## Mean nearest-neighbour distance of CeO2 (fluorite) as a function of biaxial strain in the (111) plane

For CeO2 (fluorite), we look for the biaxial strain in the (111) plane at which the mean nearest-neighbour distance equals 2.3326 Å within a tolerance of 0.0020 Å. The answer is found by running PBE+D3 calculations in CP2K 2026.2 at several settings. Because runs are possible only at 0, +0.5, +1 and +1.5 %, any setting outside this list lies beyond what the data set can address.

Starting at 0 %, the value obtained is 2.3602 Å. The search began at one end of the settings, where the result turned out too high. Only one direction was left open after that, and the following run, at +1 %, gave 2.3332 Å. The value of 2.3332 Å obtained at +1 % meets the target, so the search stops here after two runs.